Among 12 crystals that contain silicon, we look for one with a minimum direct gap of 3.89 eV within 0.10 eV. MS2 calculations in VASP 6.6.1 handle one candidate after the other. The calculations start from structures already relaxed with PBE. Below, we list the mean atomic mass that is already known for each candidate.

| candidate | structure | mean atomic mass (u) |
|---|---|---|
| Si9Ge | R3m | 33 |
| Si2GeN4 | P2_1/m | 26 |
| SiGeO4 | Pmn2_1 | 27 |
| HfSi6C7 | R3m | 31 |
| Si5GeN8 | Pm | 23 |
| KAlSiO4 | P6_3 | 23 |
| LuYSi2O7 | C2 | 39 |
| Si6SnC7 | R3m | 27 |
| Si4GeSn | Imm2 | 51 |
| SiS2 | I-42d | 31 |
| SiO2 | P3_221 | 20 |
| SiGe3O8 | Immm | 31 |

Earlier results for crystals that contain silicon show that those with a higher mean atomic mass mostly have a smaller minimum direct gap. This guides the choice among the candidates.

We start with HfSi6C7, whose minimum direct gap comes out as 1.52 eV. To raise the value, the next candidate is SiO2, with a lower mean atomic mass of 20 u. It gives 6.35 eV. The last two results, joined by a straight line, point to a mean atomic mass of about 26 u. Of the candidates left, Si2GeN4 lies closest with 26 u. It gives 3.83 eV. That matches the target of 3.89 eV within the tolerance, and the search ends after three runs.